A search was made for the biaxial strain in the (001) plane at which the density of Si2GeSnO8 (Pmmm) equals 5.55 g/cm³ to within 0.02 g/cm³, using PET-MAD-S 1.6 as implemented in UPET. Only the settings 0, +1, +2 and +3 % can be examined, as the runs are restricted to these values.

Starting at 0 %, the calculation gives 5.59 g/cm³. Because stretching a crystal usually lowers its density, a result that is too high points to the side of the range where +2 % lies, and the run at that setting gave 5.40 g/cm³. The target lies between the results at 0 % and +2 %, so the next calculation is made at +1 %, between them. It gives 5.49 g/cm³. Although the target of 5.55 g/cm³ lies between the values obtained at the neighbouring settings 0 % and +1 %, neither value is within the tolerance, so the search found no setting. The nearest result, 5.59 g/cm³, belongs to 0 %, and interpolating along a straight line gives about +0.4 % as the point where the target would be reached.